Target: a formation energy of -1.16 eV/atom, within 0.05 eV/atom. Candidates: 10 crystals of space group Pa-3. I calculate them one by one with LDA, in VASP. Earlier calculations give the volume per atom of each candidate:

| candidate | volume per atom (Å³) |
|---|---|
| TaSe2 | 20.622 |
| GaAs | 20.261 |
| RuO2 | 9.130 |
| MnSe2 | 15.854 |
| PdAs2 | 17.553 |
| PtSe2 | 19.024 |
| PbO2 | 12.630 |
| SiS2 | 15.189 |
| IrO2 | 9.500 |
| InHO2 | 9.187 |

Earlier results for crystals of space group Pa-3 show that those with a larger volume per atom mostly have a higher formation energy. I use this to choose candidates.

First candidate: MnSe2. Result: -0.37 eV/atom. The result is above the target, so the next pick has a smaller volume per atom. That is IrO2, with 9.500 Å³, and it gives -1.14 eV/atom. This crystal fits, which ends the search.